GaAs (zinc blende): adjusting thickness of a film with (110) faces to reach a required ionisation energy

Problem: determine the thickness of a film with (110) faces that gives GaAs (zinc blende) an ionisation energy of 5.405 eV ± 0.020 eV. Method: SCAN, as run in VASP. The structures were not relaxed with the method used here but were obtained earlier with r2SCAN. Calculations are available only at the following settings: 4, 10, 16 and 22 Å.

The search starts at 22 Å. The result there is 5.068 eV. An extreme setting was used first, and the value it produced is below the target. Because no setting lies further out, the search proceeds inward to 16 Å, which gives 5.070 eV. The change was in the right direction but too small. Going on to 4 Å gives 5.402 eV. This meets the target of 5.405 eV within the tolerance. The search is complete.

In order of execution, the runs described above are as follows.

| thickness (Å) | ionisation energy (eV) |
|---|---|
| 22 | 5.068 |
| 16 | 5.070 |
| 4 | 5.402 |